We determine the biaxial strain in the (0001) plane at which TaWN2 (P-6m2) has a Fermi velocity of 6.033 ×10⁵ m/s. The tolerance is 0.060 ×10⁵ m/s. Calculations use PBEsol as implemented in VASP. Calculations are available only at -3.6, -2.4, -1.2 and 0 %.

At −1.2 %, the first calculation yields 5.884 ×10⁵ m/s. The first value is too low. To learn which way to move, we run at −3.6 %. This gives 6.370 ×10⁵ m/s.

We draw a straight line through the last two results. It reaches the target at about −1.9 %. At −2.4 %, the nearest option, we obtain 6.174 ×10⁵ m/s. No available setting meets the target. The neighbouring settings −2.4 % and −1.2 % bracket 6.033 ×10⁵ m/s, but both miss the tolerance. −2.4 % comes closest and gives 6.174 ×10⁵ m/s. A straight line between the two results crosses the target near −1.8 %.